## MnCuAs (P4/nmm): dependence of the density on biaxial strain in the (001) plane

The aim is to find the biaxial strain in the (001) plane at which the density of MnCuAs (P4/nmm) equals 7.562 g/cm³ to within 0.030 g/cm³. Calculations were performed with MACE-MPA-0 in MACE 0.3.16. The computed settings are restricted to -3, -1.5, 0, +1.5 and +3 %.

The search starts at -1.5 %, with a result of 7.418 g/cm³. The value obtained so far is too low, and stretching a crystal usually lowers its density. The search therefore moved to -3 %, where the result is 7.550 g/cm³. This meets the target within the tolerance, so the search terminates.